This section identifies which of 9 crystals that contain zinc has a minimum direct gap of 4.04 eV, within 0.04 eV. We calculated candidates one by one with WC in SIESTA 5.4.2. Below, the candidates are listed with their known mean atomic mass.

```
candidate    structure  mean atomic mass (u)
MgZn2CdO4           Pm                    41
Mg2ZnCdO4         P3m1                    36
Zn7Te5SeS           Cm                    86
ZnSe          wurtzite                    72
Zn4Hg4Se3S5         Cm                    91
ZnCdSnO4          Imma                    51
Li2ZnCdF6           R3                    31
ZnCdTeSe           R3m                    96
MgZnSeS           P3m1                    50
```

Earlier results for crystals that contain zinc show that those with a higher mean atomic mass mostly have a smaller minimum direct gap. We used this to guide the choice.

For ZnCdSnO4, the first candidate, the minimum direct gap is 0.31 eV.

The result falls short of the target. Li2ZnCdF6, with its lower mean atomic mass of 31 u, gives 4.03 eV.

The result lies within the tolerance. This crystal is the one sought for a target of 4.04 eV, found after two runs.